### Searching crystals that contain phosphorus for a target density

We look among 15 crystals that contain phosphorus for one with a density of 4.159 g/cm³, to within 0.090 g/cm³. Each candidate is calculated separately with WC in SIESTA.

Each candidate's mean atomic mass is known beforehand and appears in the table below.

| candidate | mean atomic mass (u) |
|---|---|
| Ga3As2P (P3m1) | 65.0 |
| GaIn3P4 (R3m) | 67.3 |
| Ga5InAs5P (Cm) | 72.4 |
| GaIn4Sb2P3 (R3m) | 86.5 |
| Ga4P3F3 (Cm) | 42.9 |
| ZrMoP2 (Imm2) | 62.3 |
| CaGaCuP2 (I-4m2) | 47.1 |
| AlIn2SbP2 (Imm2) | 73.4 |
| GaIn3As2P2 (Cm) | 78.2 |
| Al2In2AsP3 (Pmm2) | 56.4 |
| GaIn2AsP2 (P3m1) | 72.7 |
| Ga3AsP2 (P3m1) | 57.7 |
| Al2GaP2N (P3m1) | 33.3 |
| K4CdP2 (R-3m) | 47.2 |
| GaIn5Sb4AsP (Cm) | 103.1 |

In earlier results for crystals that contain phosphorus, candidates with a higher mean atomic mass mostly showed a higher density. That trend guides the selection here. Starting with GaIn5Sb4AsP, we obtain 5.468 g/cm³. Too high. We move to a crystal with a lower mean atomic mass, namely GaIn3As2P2 (78.2 u), which gives 5.035 g/cm³. That is above the target, so the next candidate should have a lower mean atomic mass: ZrMoP2, whose mean atomic mass is 62.3 u. It gives 6.412 g/cm³. The result for ZrMoP2 moved away from the target, against the rule of thumb, so mean atomic mass is not all that counts. The search continues. To bring the value down toward the target, we try a lower mean atomic mass. Al2GaP2N, at 33.3 u, gives 3.224 g/cm³. According to a straight line through the two most recent results, the target corresponds to a mean atomic mass of about 41.8 u. The candidate closest to this value is Ga4P3F3, with 42.9 u, and it produces 4.146 g/cm³. That result is within the tolerance, so this crystal is the one sought.